In this example we ask which of 11 crystals of space group I-4 has a band gap of 4.5 eV, within 0.1 eV. The band gap is calculated for one candidate at a time, using r2SCAN in GPAW. Before we begin, it is helpful to see the formation energy of each candidate. The values in the table come from earlier calculations.

| candidate | formation energy (eV/atom) |
|---|---|
| Mg2SiGeP4 | -0.47 |
| HfSn5N8 | -0.09 |
| ZnGa2Se4 | -0.78 |
| BeCu2GeTe4 | -0.22 |
| ScAlCdTe4 | -0.77 |
| NaLaW2O8 | -2.76 |
| ZnCdSnPbAs4 | -0.17 |
| Al4InSb4P | -0.34 |
| Hg2GeSnP4 | -0.02 |
| Ga2CuAgSe4 | -0.55 |
| Zn2SiSnAs4 | -0.27 |

Among crystals of space group I-4, a higher formation energy has mostly gone together with a smaller band gap in earlier results. This helps us decide which candidate to try next. We begin with Al4InSb4P. Its band gap comes out as 1.5 eV. This is too low, so we next choose a crystal with a lower formation energy: NaLaW2O8, whose formation energy is -2.76 eV/atom. It gives 4.5 eV. This meets the target: NaLaW2O8 gives 4.5 eV. The search required two runs.